Among 11 carbon-doped crystals that contain germanium, a crystal with a change in volume per atom of -2.2 %, within 0.2 %, was sought. Candidates were calculated one after another with MACE-MPA-0 in MACE 0.3.16. The table below lists the distance to the site's neighbours of the candidates, as obtained in earlier calculations.

| candidate | crystal structure | defect | mean distance to neighbours (Å) |
|---|---|---|---|
| Si13Ge3 | R3m | C-doped, cell of 32 atoms | 2.071 |
| Si2GeN4 | Cc | C-doped, cell of 28 atoms | 1.836 |
| Si3Ge4Sn | Pmm2 | C-doped, cell of 32 atoms | 2.127 |
| SiGe2Sn | Pm | C-doped, cell of 24 atoms | 2.186 |
| Zn4Si3GeN8 | P1 | C-doped, cell of 32 atoms | 1.811 |
| Ge3Sn3N8 | P-6 | C-doped, cell of 28 atoms | 2.095 |
| Hf3Ge3N8 | R3 | C-doped, cell of 28 atoms | 1.961 |
| Si5Ge2 | Imm2 | C-doped, cell of 28 atoms | 2.023 |
| Mg2SiGeN4 | P2_1 | C-doped, cell of 32 atoms | 2.001 |
| MgGeN2 | Pna2_1 | C-doped, cell of 32 atoms | 2.023 |
| HfGe2N4 | Cc | C-doped, cell of 28 atoms | 1.944 |

Among carbon-doped crystals that contain germanium, earlier results had shown that a larger distance to the site's neighbours was mostly accompanied by a smaller change in volume per atom. I used this to choose the next candidate. The first candidate was C-doped SiGe2Sn, whose change in volume per atom came out as -4.1 %. To bring the value up, the search moved to a smaller distance to the site's neighbours: C-doped Ge3Sn3N8, with 2.095 Å, gave 0.5 %. Based on a linear estimate from the last two results, the target corresponded to a distance to the site's neighbours of about 2.148 Å. Next came C-doped Si3Ge4Sn, the nearest remaining candidate (2.127 Å), which gave -3.0 %. The closest value obtained was -3.0 %, for C-doped Si3Ge4Sn. The results up to that point, read together with the rule used to choose candidates, indicated that the wanted crystal would have a distance to the site's neighbours between 2.095 Å and 2.127 Å. Because no remaining candidate had a distance to the site's neighbours within that range, the search was concluded after three runs without a match.